**The biaxial strain in the (100) plane at which B3PN2 (I-4m2) reaches a chosen density**

The task was to determine the biaxial strain in the (100) plane that brings the density of B3PN2 (I-4m2) to 3.465 g/cm³ within 0.009 g/cm³. I used MACE-MPA-0+D3(BJ) in MACE for this. Please keep in mind that the runs are restricted to -2, -1, +1 and +2 %.

The calculation at +2 %, the first of the series, gave 3.309 g/cm³. With the result too low, I relied on the fact that stretching a crystal usually lowers its density. That points towards -1 %, which gave 3.437 g/cm³. The last two runs, joined by a straight line, suggest about -1.7 %. At -2 %, the nearest setting available, the result was 3.481 g/cm³. I was not able to find a setting that reaches the target. The results for -2 % and -1 %, which are adjacent among the available settings, bracket 3.465 g/cm³ without either being within the tolerance. The closest result is that of -2 %, 3.481 g/cm³. On a straight line between the two, the target would be reached at about -1.6 %.